**Matching a required minimum direct gap within crystals of space group P3m1**

The minimum direct gap of 10 crystals of space group P3m1 is calculated one candidate at a time, with PBE+D3(BJ) in GPAW 26.7.0, until one reaches 0.77 eV within 0.06 eV. Before these calculations, each structure was relaxed with PBEsol. Known mean atomic mass of the candidates:

| candidate | mean atomic mass (u) |
|---|---|
| Al5InN6 | 27.8 |
| Al5GaSb6 | 77.9 |
| Cd2SeS | 84.0 |
| Al2Ga4As5P | 61.5 |
| Ga3AsP2 | 57.7 |
| MgZn2CdS4 | 49.5 |
| ZnCd7S8 | 69.3 |
| Si4SnC5 | 29.1 |
| Al3As2P | 43.6 |
| LaAlGaSb3 | 100.1 |

For crystals of space group P3m1, earlier results link a higher mean atomic mass to a smaller minimum direct gap in most cases. The choice follows this rule.

First candidate: ZnCd7S8. Its minimum direct gap comes out as 1.23 eV. This is too high, so the next candidate has a higher mean atomic mass: Cd2SeS, with 84.0 u. It gives 0.79 eV. That is close enough to the target, and this crystal is the one looked for.